Search over biaxial strain in the (001) plane for a chosen mean nearest-neighbour distance of CsCaF3 (cubic perovskite)

The aim was to find the biaxial strain in the (001) plane at which the mean nearest-neighbour distance of CsCaF3 (cubic perovskite) reached 2.4759 Å, within 0.0020 Å. Calculations with MACE-MPA-0+D3(BJ) in MACE were used. Runs were possible only at -2, -1, 0, +1 and +2 %.

The search started at 0 %, which gave 2.4686 Å.

The value so far was too low. Since stretching a crystal usually moves its atoms apart, the next run used +2 %, which gave 2.4821 Å.

A linear estimate from the last two runs put the target near +1.1 %. The run at +1 %, the closest setting available, gave 2.4752 Å.

As this lay within the tolerance, the search stopped here, having used three runs.